**Finding the strain along [001] under uniaxial stress that gives Mg3Cu5 (C222) a chosen density**

At which strain along [001] under uniaxial stress does the density of Mg3Cu5 (C222) come to 5.910 g/cm³? The tolerance is 0.004 g/cm³. To answer this, I ran PBEsol calculations in SIESTA. The calculations can only be done at -2, -1, 0, +1 and +2 %.

At 0 %, the first run gives 5.928 g/cm³. So far the result is too high. Since stretching a crystal usually lowers its density, the next setting should be +1 %. The run with +1 % gives 5.910 g/cm³. This result is within the tolerance of the target. The search ends here.